# The surface energy of films with (110) faces and selection of a candidate with the target value

The aim was to find which of 16 films with (110) faces has a surface energy of 0.39 J/m² to within 0.09 J/m². Candidates were calculated one after another with CP2K 2026.2 at the PBEsol level.

For each candidate, the mean nearest-neighbour distance obtained in earlier calculations is summarized in the table below.

```
candidate      crystal structure    film  mean nearest-neighbour distance (Å)
LaVO4(110)              I4_1/amd   5.3 Å                                 1.82
NbNO(110)                 I4_1md   5.6 Å                                 1.89
SrF2(110)               fluorite   8.2 Å                                 2.44
InP(110)             zinc blende  16.9 Å                                 2.54
AlPt(110)              CsCl type  10.8 Å                                 2.59
SrC2(110)                 I4/mmm  11.6 Å                                 1.76
TiNbRu2(110)             Heusler   8.7 Å                                 2.60
Sr2InPO6(110)              Fm-3m   5.4 Å                                 1.81
ZnMoO4(110)                 P2/c  10.8 Å                                 1.83
TiNbC2(110)               P4/mmm   8.8 Å                                 2.12
TaNbRu2(110)              P4/mmm   4.3 Å                                 2.60
PbS(110)               rock salt   6.3 Å                                 2.92
Re2W5(110)                  C2/m  12.9 Å                                 2.64
GeS2(110)                  I-42d  13.8 Å                                 2.20
NbFeSb(110)         half-Heusler   6.2 Å                                 2.48
TaVRu2(110)               P4/mmm   6.2 Å                                 2.57
```

For films with (110) faces, earlier results indicate that the surface energy is mostly higher when the mean nearest-neighbour distance is larger. This relation was applied in selecting the candidates.

The calculation for InP(110), chosen as the first candidate, yielded 0.69 J/m².

The value being above the target, the next candidate was SrF2(110), which has a smaller mean nearest-neighbour distance (2.44 Å). It gave 0.61 J/m².

As the value was too high, GeS2(110) was taken next because of its smaller mean nearest-neighbour distance of 2.20 Å. A value of 0.61 J/m² was obtained.

Since the value exceeded the target, TiNbC2(110), with a smaller mean nearest-neighbour distance of 2.12 Å, was calculated next, yielding 1.74 J/m².

The value for TiNbC2(110) runs against the assumed trend and lies further from the target, which shows that more than the mean nearest-neighbour distance is involved. Further candidates were considered. Since the value exceeded the target, SrC2(110), with a smaller mean nearest-neighbour distance of 1.76 Å, was calculated next, yielding 0.40 J/m².

Since this result lies within the tolerance, the search was concluded with this crystal.